Goal: a density of 6.37 g/cm³ for Ga2O3 (R-3c), within 0.01 g/cm³, by choosing the strain along [0001] under uniaxial stress. Method: PET-OMAD-S, run in UPET 0.3.1. Only the settings -2, -1, 0, +1 and +2 % are open to us.

We begin at 0 %. The result is 6.40 g/cm³. So far the value is too high. We know that stretching a crystal usually lowers its density. The search therefore moves to +2 %. The result is 6.33 g/cm³. Fitting a straight line to the last two runs gives about +0.9 %. So the next run is at +1 %. It gives 6.37 g/cm³. The target was 6.37 g/cm³. This result lies within the tolerance, so we stop after three runs.